The question is which pressure gives CoP4 (Immm) a volume per atom of 13.209 Å³, to within 0.100 Å³, and it is answered by PBEsol calculations in VASP. Here the available settings are 0, 3, 6 and 12 GPa, and results exist for no others.

The first run, at 12 GPa, gives 12.570 Å³. As the value we have is too low, we use the fact that pressure lowers the volume per atom to decide where to go next. This points to 3 GPa, for which the calculation gives 13.660 Å³. A linear estimate based on the last two runs gives about 6.7 GPa. The nearest possible setting, 6 GPa, yields 13.189 Å³. This meets the target of 13.209 Å³ within the tolerance, which ends the search.